# Search over pressure for a target change in volume per atom in GaCuSe2 (I-42d)

The target is a change in volume per atom of −1.59 % ± 0.20 % for GaCuSe2 (I-42d). The pressure is varied, and each setting is evaluated with PBE in the unnamed plane-wave code. Of all conceivable settings, runs are possible only at 1, 2, 3 and 4 GPa.

At 2 GPa, the first calculation yielded −3.08 %. A value below the target was obtained, and one run alone gives no direction, so 1 GPa was tried next, with the result −1.63 %. This is within the tolerance of the target, and the search was ended after two runs.